How I found the pressure for a chosen volume per atom in Na2PdC2 (P-3m1)

Here the goal is a volume per atom of 16.79 Å³ for Na2PdC2 (P-3m1), to within 0.10 Å³, by adjusting the pressure. I did the calculations with r2SCAN in VASP. Keep in mind that I can only compute at 0, 2.5, 5 and 10 GPa.

At 0 GPa the first calculation gives 17.84 Å³.

The result so far is too high, and pressure lowers the volume per atom. That points to 5 GPa, and the run there gave 16.02 Å³.

Fitting a straight line to the last two points puts the target near 2.9 GPa, so I ran the closest available setting, 2.5 GPa, and got 16.80 Å³.

That falls inside the tolerance, and the search took three runs in total.